At what share of Co replaced by Mn does the lattice parameter c of CoB (Pnma) reach 3.957 Å within 0.009 Å? Runs with PBEsol in the unnamed plane-wave code settle this. Calculations are available only at 0, 25, 50, 75 and 100 %, so the answer must be chosen from these settings.

At 75 %, the starting point, the result is 4.021 Å. With the value above the target and no slope available from one run, a second run is made at 100 %, giving 4.067 Å. A straight line through the two latest results gives about 40 % for the target. The nearest available setting, 50 %, yields 3.952 Å. This agrees with the target of 3.957 Å within the tolerance, so the search ends after three runs.